Task: find the biaxial strain in the (001) plane at which the band gap of V2MoO8 (Cmm2) reaches 2.80 eV, within 0.03 eV. We answer this with HSE12 calculations in VASP. The crystal structures were relaxed beforehand with another method, r2SCAN. Only the settings -2, -1, 0, +1 and +2 % can be used for the runs.

At -2 %, the first run gives 2.94 eV. The result of the first run, at an end setting, is too high. This leaves settings on one side only. So -1 % is the next choice. It gives 2.80 eV. This is within the tolerance, so the search ends.